### The density of Si3SnO8 (Cmmm) as a function of biaxial strain in the (001) plane

The aim was to find the biaxial strain in the (001) plane at which the density of Si3SnO8 (Cmmm) came to 4.91 g/cm³, within 0.02 g/cm³. The runs used PBE in VASP 6.6.1. Only a fixed set of settings was available for the simulations: -1, 0, +1 and +2 %.

At −1 %, the starting point, the result was 5.10 g/cm³.

The value so far was too high. Since stretching a crystal usually lowers its density, the next run used +1 %, which gave 4.96 g/cm³.

Drawing a straight line through the two latest results suggested about +1.7 %. The nearest setting, +2 %, gave 4.88 g/cm³.

Neither of the two neighbouring settings, +1 % and +2 %, gave a result within the tolerance, even though 4.91 g/cm³ lay between their values. The best of them was +2 %, with 4.88 g/cm³. A straight line between the two results met the target at roughly +1.6 %.